### Finding the right biaxial strain in the (001) plane for the mean nearest-neighbour distance of Al2NiCu (P4/mmm)

In this part we want to find the biaxial strain in the (001) plane at which the mean nearest-neighbour distance of Al2NiCu (P4/mmm) reaches 2.4992 Å, within 0.0010 Å. To answer this we ran calculations with PBEsol in VASP. The calculations could be done at 0, +1.2, +2.4 and +3.6 % only.

At +2.4 %, the result is 2.5153 Å. Our current value is too high. From physics we expect that stretching a crystal usually moves its atoms apart. Following that, we chose +1.2 %, and it gave 2.5070 Å.

From a straight line through the last two runs we expect the target at about +0.1 %. The nearest setting is 0 %, giving 2.4990 Å. This meets the target of 2.4992 Å within the tolerance, which ends the search.

Here are all of the runs from this section, listed in the order they were carried out.

```
strain (%)  mean nearest-neighbour distance (Å)
2.4                                      2.5153
1.2                                      2.5070
0                                        2.4990
```